To find the pressure at which Lu2ScAlO6 (I4/m) has a lattice parameter c of 7.5782 Å, within 0.0040 Å, a series of CHGNet 0.3.0 calculations was run in the chgnet package. Only the settings 0, 4, 8 and 16 GPa were available for the runs.

At 16 GPa, the first calculation gives a value of 7.5351 Å. At this point the result is too low. It is known that pressure usually shortens the lattice parameters. This points the search toward 8 GPa, where the value is 7.5773 Å. Since this falls within the tolerance, the search is finished.